Aim of this series: the pressure giving Ag3Sb (Cu3Au type) a lattice parameter a of 4.023 Å within 0.008 Å, found from runs with LDA in VASP 6.6.1. We could run the calculations at 0, 5, 10, 15 and 20 GPa, and at no other settings.

The series began at 0 GPa, with a result of 4.158 Å. So far the result was too high. It is known that pressure usually shortens the lattice parameters. On that basis 10 GPa was chosen next. It gave 4.060 Å. A linear estimate placed the target at about 13.8 GPa. The run was made at 15 GPa instead, as the nearest possible setting, and gave 4.022 Å. The result lay within the tolerance, so the search stopped there.